We look for the biaxial strain in the (0001) plane that gives GaInAsP (P3m1) an in-plane stress of 1.690 GPa, within 0.300 GPa. Each run is a PBEsol calculation in VASP. You can run the calculation at -2.4, -1.2, +1.2 and +2.4 %, but at no other setting.

We start at -2.4 %. The result is -3.607 GPa. So far the result is too low. We use a known fact here: more stretching needs more tensile stress. This points to +1.2 %, which gives 1.612 GPa. This lies within the tolerance. The search took two runs.